The aim here is to find the pressure at which BaSe (rock salt) has a volume per atom of 34.685 Å³, to within 0.060 Å³, using PBEsol in VASP. Runs can be carried out at 0, 0.5, 1 and 1.5 GPa but not in between or beyond these settings.

At 0 GPa, the starting point, the result is 35.123 Å³. So far the value is too high. Since pressure lowers the volume per atom, the next run moves to the side that this points to, with 1 GPa, and gives 34.309 Å³. A linear estimate from the last two results puts the target near 0.54 GPa. We therefore run at 0.5 GPa, the closest available setting, and obtain 34.704 Å³. That is within the tolerance, so the search stops here.